Adjusting the thickness of a hydrogen-capped film with (11-20) faces to set the band gap of SiC (wurtzite)

The question was at which thickness of a hydrogen-capped film with (11-20) faces the band gap of SiC (wurtzite) would reach 5.45 eV, within 0.05 eV. Calculations with PBE0@PBE in GPAW were used to answer it. The crystal structures had been relaxed beforehand with PBE. Calculations could be performed at 4.6, 6.2, 7.7 and 9.3 Å, and at these settings alone.

A first run was made at 9.3 Å. It gave 4.50 eV. The opening run sat at the limit of the available settings and fell short of the target. With every remaining setting lying on one side, 6.2 Å followed and gave 5.11 eV. The value had moved the right way but not far enough. The next run was made further along, at 4.6 Å, and gave 5.42 eV. With this value inside the tolerance, the search was complete after three runs.

For reference, every run of this search is collected below in chronological order.

```json
[
  {"thickness (Å)": 9.3, "band gap (eV)": 4.50},
  {"thickness (Å)": 6.2, "band gap (eV)": 5.11},
  {"thickness (Å)": 4.6, "band gap (eV)": 5.42}
]
```